**Screening crystals of space group P3m1 by effective electron mass**

The question now is which of 13 crystals of space group P3m1 has an effective electron mass of 0.181 mₑ, to within 0.020 mₑ. I calculate the effective electron mass with LDA in VASP, one candidate at a time. From earlier calculations I already know the minimum direct gap of each candidate:

| candidate | minimum direct gap (eV) |
|---|---|
| CdPbTe2 | 1.278 |
| LuYO3 | 4.627 |
| Mg5CdTe3S3 | 0.717 |
| MgCdPI | 0.332 |
| ZnCd5Te6 | 0.641 |
| Si5GeC6 | 3.059 |
| BeCdSeS | 1.817 |
| Al2BAsP2 | 0.630 |
| TiSi3C4 | 1.047 |
| ScAlGaN3 | 1.901 |
| HfSiC2 | 1.246 |
| ZnCd3S4 | 1.114 |
| HgPbSe2 | 0.543 |

For crystals of space group P3m1, I know from earlier results that the effective electron mass mostly rises with the minimum direct gap. Where I need a larger effective electron mass, I pick a candidate whose minimum direct gap is larger. My first choice is ZnCd5Te6, with a result of 0.061 mₑ. That is too low, so I turn to a crystal with a larger minimum direct gap: CdPbTe2, at 1.278 eV. It gives 0.288 mₑ. Drawing a straight line through the two latest points, I expect the target at a minimum direct gap of about 0.978 eV. I take TiSi3C4, at 1.047 eV, the nearest one left, and obtain 0.422 mₑ. The rule of thumb does not hold for TiSi3C4, whose result moved away from the target. Evidently the minimum direct gap is not everything. The search goes on. Since the value lies above the target, I choose a crystal with a smaller minimum direct gap. This is Mg5CdTe3S3 (0.717 eV), which gives 0.184 mₑ. This is close enough to the target of 0.181 mₑ, so I stop here with this crystal after four runs.